Which of 10 crystals of space group P6_3mc has an elastic constant C33 of 297.4 GPa, within 20.0 GPa? To find out, the elastic constant C33 is calculated with r2SCAN in VASP for one candidate at a time. For each candidate, the formation energy is already known from earlier calculations, and we list it below.

```
candidate,formation energy (eV/atom)
HgS,-0.193
SiSnC2,0.342
KSnP,-0.450
KSnSb,-0.429
Si2GeC3,-0.120
MgS,-1.657
Ga4SbP3,-0.393
KSnAs,-0.500
KGeSb,-0.330
SnC,0.694
```

To guide the choice, we rely on earlier results for crystals of space group P6_3mc: in these, a higher formation energy is mostly found together with a higher elastic constant C33.

The search opens with HgS, which gives 88.8 GPa. To raise the value, the next candidate is SnC, with a higher formation energy, namely 0.694 eV/atom. Its result is 305.5 GPa. This crystal therefore meets the target of 297.4 GPa within the tolerance, and the search ends after two runs.